Search over biaxial strain in the (001) plane for AlGaCu2O4 (Imm2). Target in-plane stress: −2.3 GPa ± 0.4 GPa. Method PBEsol, program VASP 6.6.1. Runs are possible only at -1, -0.5, +0.5 and +1 %.

At −1 % the result is −4.6 GPa.

As more stretching needs more tensile stress, a value that is too low calls for a step toward −0.5 %. That run gives −2.2 GPa.

The target is met within tolerance after two runs. No further runs.